Finding a wanted mean nearest-neighbour distance among crystals that contain manganese

Among 14 crystals that contain manganese, we look for a mean nearest-neighbour distance of 2.66 Å, with a tolerance of 0.03 Å. The mean nearest-neighbour distance is calculated with PBEsol in the unnamed plane-wave code, one crystal after another.

Each candidate's mean atomic mass is available in advance, as listed below.

| candidate | mean atomic mass (u) |
|---|---|
| MnAlBi2O6 (R3) | 60 |
| TiMnCo4Sn2 (P4/nmm) | 72 |
| Mn3As (Pm-3n) | 60 |
| MnTe (Cmc2_1) | 91 |
| MnCoNi2 (Pmmm) | 58 |
| Mn5Ni4Pt3 (Pm) | 91 |
| MgMnW2O8 (P-1) | 48 |
| Ca2TiMn2O8 (C2/m) | 28 |
| MnPd (CsCl type) | 81 |
| Ta4MnS8 (P6_3/mmc) | 80 |
| MnFeNi6 (Cmmm) | 58 |
| MnCoPtGe (F-43m) | 95 |
| Sr2VMnO6 (P4/mmm) | 38 |
| Mn3GaN (Pm-3m) | 50 |

The choice is guided by a trend seen in earlier results for crystals that contain manganese: a higher mean atomic mass mostly means a larger mean nearest-neighbour distance. Our first choice is Ca2TiMn2O8, with a result of 1.95 Å. That falls short. A crystal with a higher mean atomic mass is next, namely Ta4MnS8 at 80 u, giving 2.42 Å. Too low, so we pick a higher mean atomic mass. For MnTe, with 91 u, we get 2.65 Å. This crystal is the one we were looking for.